# Looking among crystals of two elements for one with a given band gap

Out of 12 crystals of two elements, which one has a band gap of 0.84 eV within 0.10 eV? Candidates are calculated one at a time with PBE+D4 in CP2K 2026.2 to answer this. From earlier calculations, the formation energy of each candidate is already known:

```
candidate,structure,formation energy (eV/atom)
CuSe,P4_2/mmc,0.00
HgO,Imm2,-0.22
SiC,R-3m,0.02
NaCl,rock salt,-1.94
LiH,rock salt,-0.49
HgO,P3_221,-0.33
TeSe,P4/mmm,0.01
BiSe3,R3m,0.06
AgCl,rock salt,-0.53
Sb2S3,C2/m,-0.32
AgF,rock salt,-0.91
AlAu2,P6_3/mmc,-0.28
```

The choice of candidates is guided by earlier results for crystals of two elements, in which a higher formation energy has mostly gone together with a smaller band gap.

1. Starting with AlAu2, the calculation gives 0.00 eV.
2. Being too low, this calls for a candidate with a formation energy that is lower. AgCl, at -0.53 eV/atom, gives 0.88 eV.

This is the crystal we were looking for, so the search stops here.